This search looks for the strain along [11-20] under uniaxial stress that gives GaS (R-3m) a minimum direct gap of 1.43 eV ± 0.02 eV. The runs are made with rev-vdW-DF2 in VASP. The available settings are limited to -1.2, 0, +1.2 and +2.4 %.

A first calculation at 0 % yields 1.38 eV. This is below the target. To learn which way to go, a second run is made at +2.4 %. It gives 1.16 eV. This moved the result away from the target. The next run goes the other way, to -1.2 %, and gives 1.49 eV. No setting meets the target. The target 1.43 eV falls between the results for -1.2 % and 0 %, which are neighbours. Both miss the tolerance. The nearer one is 0 %, at 1.38 eV. Linear interpolation gives about -0.5 %.